We looked for the biaxial strain in the (001) plane at which the strain normal to the plane of Zr7C3N4 (C2/m) comes to -0.9 %, allowing a tolerance of 0.1 %. Each run used PBE in VASP. Bear in mind that we can only look at -1.6, -0.8, +0.8 and +1.6 %, since those are the settings for which runs can be done here.

The search begins at -1.6 %, which gives 1.0 %. The value so far is too high. Since a crystal that is stretched in a plane usually gets thinner across it, the next setting to try is -0.8 %, which gives 0.5 %. A straight line through the last two runs reaches the target at about +1.44 %. The nearest available setting is +1.6 %, which gives -0.9 %. The search is finished: the result lies within the tolerance, reached in three runs.

Each run discussed above appears in the table below, in the order it was performed.

```
strain (%),normal strain (%)
-1.6,1.0
-0.8,0.5
1.6,-0.9
```